This protocol describes a search for the pressure at which the lattice parameter c of W3Se4O5 (Amm2) equals 18.170 Å within 0.030 Å. All runs use rev-vdW-DF2 in VASP 6.6.1. No settings other than 0, 0.5, 1, 1.5 and 2 GPa can be used for a run.

The first run, at 0 GPa, gives 18.836 Å. Known from physics: pressure usually shortens the lattice parameters. With the current value too high, the search moves to 0.5 GPa and obtains 18.638 Å.

The last two runs, joined by a straight line, point to roughly 1.68 GPa. At 1.5 GPa, the nearest setting available, the result is 18.306 Å. A straight line through the two latest points gives about 1.91 GPa. We run the nearest available setting, 2 GPa, and get 18.170 Å. That is close enough to the target, and no further run is needed.

The following table summarises the runs in the sequence in which they were performed.

```
pressure (GPa),c (Å)
0,18.836
0.5,18.638
1.5,18.306
2,18.170
```